Which of 16 crystals with the zinc-blende structure has a band gap of 2.66 eV, within 0.20 eV? Candidates were calculated one at a time with HSEsol in VASP 6.6.1. The structures used here came from an earlier relaxation with PBEsol.

For all candidates the mean atomic mass was known in advance:

```
candidate  mean atomic mass (u)
MgTe                      75.95
BSb                       66.28
ZnS                       48.72
BeS                       20.54
GeTe                     100.11
SnC                       65.36
GaBi                     139.35
ZnTe                      96.49
AlAs                      50.95
CuBr                      71.72
GaN                       41.87
HgTe                     164.09
AlSb                      74.37
TlAs                     139.65
GdN                       85.63
MgO                       20.15
```

The candidates were ordered using earlier results for crystals with the zinc-blende structure: in those, a higher mean atomic mass mostly meant a smaller band gap.

The calculation for ZnTe, taken first, gave 2.15 eV.

This was too low, so a crystal with a lower mean atomic mass came next: GdN, whose mean atomic mass was 85.63 u. It gave 2.52 eV.

That result was within the tolerance, and the search among the crystals ended with this one.